We want to know the biaxial strain in the (0001) plane for which the mean nearest-neighbour distance of WMo2N3 (P-3m1) comes to 2.1761 Å within 0.0009 Å. Calculations with PET-MAD-S 1.6, carried out in UPET 0.3.1, will tell us. The set of possible settings is fixed: runs can be made at -1.6, -0.8, 0, +0.8 and +1.6 %, but not at any other value.

A first run at 0 % gives a value of 2.1676 Å. Our current result is too low, and we know that stretching a crystal usually moves its atoms apart. This tells us which side of the range to search, and the next run, with +0.8 %, gives 2.1723 Å. Fitting a straight line through the last two runs, we expect the target at about +1.45 %, so the next run is at +1.6 %, the nearest possible setting. It gives 2.1767 Å. This meets the target of 2.1761 Å within the tolerance, and the search is complete.